Using UPET 0.3.1 with PET-OMat-S, we search for the strain along [1-100] under uniaxial stress at which the mean nearest-neighbour distance of Ga2O3 (R-3c) equals 1.9526 Å, allowing 0.0007 Å. Runs can be performed at 0, +1.5, +3 and +4.5 %, but not at any intermediate setting.

Our first run is at 0 % and gives 1.9540 Å.

The first run used an end setting of the range and gave a value that is too high, so only settings on one side remain. We therefore continue with +3 %, which gives 1.9473 Å.

With the target between the values at 0 % and +3 %, we run at +1.5 % and get 1.9506 Å.

The target of 1.9526 Å lies between the results for 0 % and +1.5 %, which are neighbouring settings, but neither is within the tolerance. The closest is 0 %, with 1.9540 Å. A straight line between the two results reaches the target at about +0.6 %.

The runs are gathered in the table that follows, in the order they were performed.

| strain (%) | mean nearest-neighbour distance (Å) |
|---|---|
| 0 | 1.9540 |
| 3 | 1.9473 |
| 1.5 | 1.9506 |